The question is which of 11 crystals that contain tin has a volume per atom of 28.67 Å³, within 0.60 Å³. The volume per atom is calculated for one candidate at a time with r2SCAN in GPAW. For every candidate, the known mean atomic mass is given in the following table.

| candidate | structure | mean atomic mass (u) |
|---|---|---|
| YNb6Sn6 | P6/mmm | 104.5 |
| YNb5VSn6 | Cmm2 | 101.3 |
| Si3SnO8 | Cmmm | 27.6 |
| Ta3Sn | Pm-3n | 165.4 |
| Ni4CuAuSn2 | Amm2 | 91.6 |
| CuSn | R-3m | 91.1 |
| Sr2HfSnO6 | Fm-3m | 56.8 |
| Cs4SnPb3Br12 | Im-3m | 111.5 |
| GeSn5C4 | Imm2 | 71.4 |
| Ni4CuSn5 | P4/m | 89.2 |
| MgSnO2 | R3m | 43.8 |

Among crystals that contain tin, a higher mean atomic mass has mostly gone with a larger volume per atom in earlier results. The choice of candidates follows this trend.

First in line is Sr2HfSnO6, whose volume per atom is 13.65 Å³.

Since the result is below the target, the next candidate has a higher mean atomic mass. The choice is Cs4SnPb3Br12 (111.5 u), which gives 41.23 Å³.

Linear estimation from the last two results suggests a mean atomic mass of about 86.6 u. With 89.2 u, Ni4CuSn5 is the nearest candidate left. It yields 16.51 Å³.

Drawing a straight line through the two latest results gives a mean atomic mass of about 100.2 u. Among the remaining crystals, YNb5VSn6 (101.3 u) is nearest, with a result of 20.88 Å³.

This is too low, so a crystal with a higher mean atomic mass is next: YNb6Sn6, with 104.5 u. It gives 21.31 Å³.

After five runs, the screen ends without a match. Going by the results so far and the rule that guided the search, the wanted crystal should have a mean atomic mass between 104.5 u and 111.5 u, yet none of the untried candidates falls in that range. The closest result was that of YNb6Sn6, with 21.31 Å³.